At which share of Sc replaced by Lu does the lattice parameter a of ScS (rock salt) come to 5.2661 Å, within 0.0080 Å? This is found out here by a series of calculations with PBE, carried out in the unnamed plane-wave code. Runs are restricted to a fixed set of settings, namely 0, 25, 50, 75 and 100 %.

First, the calculation is run at 0 %, giving 5.2167 Å. A value that is too low was found at the first setting, which lies at the edge of the available range. All remaining candidates are on one side of it. 50 % is therefore chosen, and the result is 5.3120 Å. If a straight line is drawn through the last two results, the target is reached at about 26 %. The run is made at the nearest available setting, 25 %, and gives 5.2677 Å. The difference from the target, 5.2661 Å, is now within the tolerance, so the search can be ended.